Candidate crystals of space group P2/c for a prescribed band gap

The question is which of 14 crystals of space group P2/c has a band gap of 5.26 eV, to within 0.20 eV. Candidates are calculated one after the other with HSE06 in the unnamed plane-wave code. The following table gives the known mean atomic mass of each candidate.

| candidate | mean atomic mass (u) |
|---|---|
| CaCuAuSn2 | 107.6 |
| ScNbO4 | 33.6 |
| MgWS4 | 56.1 |
| ZnMoO4 | 37.6 |
| NbInO4 | 45.3 |
| TaNb2In | 120.4 |
| ScTaO4 | 48.3 |
| MnWO4 | 50.5 |
| TaInO4 | 60.0 |
| NbTlO4 | 60.2 |
| AlGaCu2O4 | 36.0 |
| MgWSe4 | 87.3 |
| MgWO4 | 45.4 |
| NiWO4 | 51.1 |

In crystals of space group P2/c, the band gap and the mean atomic mass have mostly varied in opposite directions in earlier results. The search relies on this tendency when choosing candidates.

The search starts with NbInO4, which gives 4.87 eV. The result is below the target. Moving to a lower mean atomic mass leads to ZnMoO4, whose mean atomic mass is 37.6 u. The calculation gives 3.74 eV. The result for ZnMoO4 moved away from the target, against the rule of thumb. The mean atomic mass is therefore not all that counts. The search goes on. Since the result is too low, a candidate with a lower mean atomic mass is chosen. ScNbO4 has a mean atomic mass of 33.6 u and gives 5.20 eV. It meets the target of 5.26 eV within the tolerance. The search ends after three runs.